## Screening single layers that contain oxygen for a given ionisation energy

The aim is to find which of 15 single layers that contain oxygen has an ionisation energy of 6.13 eV, within 0.30 eV. The ionisation energy is calculated for one candidate at a time, with PBEsol in VASP 6.6.1. Earlier calculations give the band gap of every candidate. These values are collected in the table below.

| candidate | band gap (eV) |
|---|---|
| Cs2O | 0.87 |
| MgMnH4O4 | 0.15 |
| CdPb5O6 | 2.30 |
| Na2O | 1.03 |
| Tl2O | 0.75 |
| ZnMoTeO6 | 3.02 |
| Rb2O | 0.42 |
| K2O | 0.63 |
| BePO3 | 3.06 |
| W2MoO6 | 1.23 |
| TiO2 | 2.74 |
| SbBrO | 1.67 |
| Ge3Sb2O9 | 4.06 |
| BiIO | 1.55 |
| HfO2 | 4.93 |

Among single layers that contain oxygen, a larger band gap mostly goes with a higher ionisation energy, as earlier results show. The search uses this to choose the next candidate.

The search starts with HfO2, which gives 7.96 eV. Since the result lies above the target, a crystal with a smaller band gap is taken next: Ge3Sb2O9, at 4.06 eV, which gives 6.43 eV. The result meets the target of 6.13 eV within the tolerance. This crystal is the one sought, and the search ends after two runs.